The aim of this part was to find the pressure at which the lattice parameter b of TaNb4N5 (C2/m) reached 3.0223 Å, within 0.0020 Å. To answer this, calculations were run with PBEsol in VASP. We were able to run the calculations at 0, 5, 10 and 15 GPa and at no other settings.

I started at 0 GPa, which gave 3.0577 Å.

At this point the value was too high. From physics, pressure usually shortens the lattice parameters. Following this, 5 GPa was run next and gave 3.0449 Å.

The last two runs, joined by a straight line, pointed to about 13.8 GPa. Since the nearest available setting was 15 GPa, the run was made there. It gave 3.0220 Å.

Since this lay within the tolerance, no further runs were needed, and three runs had been made in total.